Which of the crystals that contain scandium has the wanted Debye temperature

This search covers 13 crystals that contain scandium. The target is a Debye temperature of 418 K, within 20 K, and each candidate gets its own SevenNet-l3i5 run in SevenNet. Earlier calculations provide the following values of volume per atom for the candidates.

| candidate | volume per atom (Å³) |
|---|---|
| LaLuYScO6 (R3) | 16.1 |
| ScTaPb2O6 (Amm2) | 14.2 |
| Mg2ScGa3O8 (R-3m) | 11.2 |
| Sc2AlIn3N6 (Pm) | 11.9 |
| Y3ScS4 (Pm-3m) | 20.4 |
| Sc2GaInN4 (Cmmm) | 11.5 |
| ScInO3 (Cm) | 13.1 |
| Sc2AlInN4 (P2/m) | 11.3 |
| ScZn2InO5 (P6_3/mmc) | 13.0 |
| Sc3Zn2GaO8 (Cm) | 12.1 |
| YScAl2N4 (P2/m) | 10.8 |
| LaScAl2O6 (Fm-3m) | 10.4 |
| ScAlO3 (R32) | 10.3 |

Earlier results for crystals that contain scandium show that a larger volume per atom mostly goes with a lower Debye temperature. This guides the choice.

We calculate ScTaPb2O6 first and get 302 K.

The value is below the target. We move to a smaller volume per atom and try Sc2AlIn3N6 (11.9 Å³), which gives 511 K.

Fitting a straight line to the last two results points to about 12.9 Å³ in volume per atom. Among those left, ScZn2InO5 is nearest with 13.0 Å³. Its result is 431 K.

This crystal is the one we were looking for.